**Elastic constant C33 among crystals that contain lanthanum**

This entry seeks, among 9 crystals that contain lanthanum, one with an elastic constant C33 of 68.76 GPa, within 5.00 GPa. The elastic constant C33 is calculated for one candidate at a time with PBE in SIESTA. From earlier calculations, the formation energy of every candidate is already known:

| candidate | structure | formation energy (eV/atom) |
|---|---|---|
| LaAl3Ag2 | P6/mmm | −0.3852 |
| La2PN | P4/mmm | −1.2836 |
| La2Ir2I | P6_3/mmc | −1.0278 |
| Li2La | P6/mmm | 0.1013 |
| La2MgAu2Sn | P3m1 | −0.6534 |
| LaPtSb | P-6m2 | −1.1055 |
| LaH2F | P4/mmm | −1.5251 |
| La2ZnAu | P4/mmm | −0.4787 |
| Li6LaSc | R-3m | 0.2133 |

Among crystals that contain lanthanum, a higher formation energy has mostly gone with a lower elastic constant C33 in earlier results, and the search uses this to choose.

For La2MgAu2Sn, the first candidate, the calculation gives 53.86 GPa. With the result too low, La2Ir2I is chosen for its lower formation energy of −1.0278 eV/atom. It returns 73.33 GPa. With this result, the crystal sought has been found, and the search stops after two runs.